On the dependence of the mean nearest-neighbour distance of Ti5CN4 (C2/m) on biaxial strain in the (001) plane

This section determines the biaxial strain in the (001) plane at which Ti5CN4 (C2/m) attains a mean nearest-neighbour distance of 2.0899 Å, within 0.0030 Å, using MACE-MPA-0 calculations carried out in MACE 0.3.16. Calculations are available at -3, -2, -1 and 0 % and at no other settings.

The search opens with a run at −1 %, which gives 2.0992 Å.

With the current result too high, the next step follows from the fact that stretching a crystal usually moves its atoms apart. That step is −2 %, and its value is 2.0840 Å.

No available setting meets the target of 2.0899 Å within the tolerance. It lies between the results for −2 % and −1 %, which are neighbours, and the nearer one is −2 %, giving 2.0840 Å. Joining the two results by a straight line gives about −1.6 %.